Using PET-OMat-S in UPET, I looked for the pressure at which the lattice parameter c of InCu4Bi (P-6m2) equals 5.34 Å to within 0.02 Å. The settings available to me were limited to 0, 4, 8 and 12 GPa.

I began with 0 GPa, which gives 5.65 Å. So far the value was too high. It is well established that pressure usually shortens the lattice parameters, so the next setting to try was 4 GPa, and it gave 5.51 Å. A straight line through the last two runs reaches the target at about 8.9 GPa. The nearest setting available is 8 GPa, and it gives 5.42 Å. By a straight line through the last two points, the target should lie around 11.6 GPa. At 12 GPa, the nearest setting, the result is 5.35 Å. That is close enough to the target of 5.34 Å, so the search ends after four runs.

The table below lists every run I have just described, in the order in which I carried them out.

\begin{tabular}{lr}
\hline
pressure (GPa) & c (Å) \\
\hline
0 & 5.65 \\
4 & 5.51 \\
8 & 5.42 \\
12 & 5.35 \\
\hline
\end{tabular}